# Reaching a chosen mean nearest-neighbour distance in Ge (diamond) by adjusting biaxial strain in the (001) plane

For Ge (diamond), we search for the biaxial strain in the (001) plane that yields a mean nearest-neighbour distance of 2.461 Å, allowing a deviation of 0.001 Å. Each trial is a calculation with PBEsol in VASP 6.6.1. In answering it, we can draw only on calculations at 0, +0.5, +1 and +1.5 %, the settings at which runs are possible.

We begin at 0 %, where the calculation yields 2.456 Å.
The result up to this point is too low. It is known that stretching a crystal usually moves its atoms apart, so the setting has to be shifted accordingly, and with +1 % the calculation gives 2.466 Å.
A linear estimate from the last two runs places the target at roughly +0.50 %, so the next run is at the nearest available setting, +0.5 %. It gives 2.461 Å.
The result is close enough to the target value of 2.461 Å to fall within the tolerance, and the search is complete after three runs.